**Locating a wanted elastic constant C44 among crystals that contain arsenic**

This entry searches 8 crystals that contain arsenic for an elastic constant C44 of 35.45 GPa within 0.60 GPa, calculating one candidate at a time by r2SCAN+D3(BJ)-ATM in the unnamed code.

I list the mean nearest-neighbour distance of each candidate as found in earlier calculations.

| candidate | structure | mean nearest-neighbour distance (Å) |
|---|---|---|
| GaAlAs2 | P-4m2 | 2.45 |
| Al3Sb2As | P3m1 | 2.56 |
| AlAs | wurtzite | 2.45 |
| AlGa2As2P | P3m1 | 2.40 |
| Ga3Sb2As | I-4m2 | 2.56 |
| In4SbAs3 | P-43m | 2.67 |
| Ga2SbAs | P3m1 | 2.51 |
| Al2SbAs | P3m1 | 2.52 |

The choice is guided by a trend seen earlier for crystals that contain arsenic. Where the mean nearest-neighbour distance is larger, the elastic constant C44 is mostly lower.

Beginning with Al3Sb2As, I get 28.07 GPa. That is too low, so I turn to a crystal with a smaller mean nearest-neighbour distance: Al2SbAs, whose mean nearest-neighbour distance is 2.52 Å. It gives 33.12 GPa. A straight line through the last two results puts the target at a mean nearest-neighbour distance of about 2.50 Å. Of the candidates left, Ga2SbAs comes nearest with 2.51 Å, and it gives 35.11 GPa. This crystal fits 35.45 GPa, and it ends the search after three runs.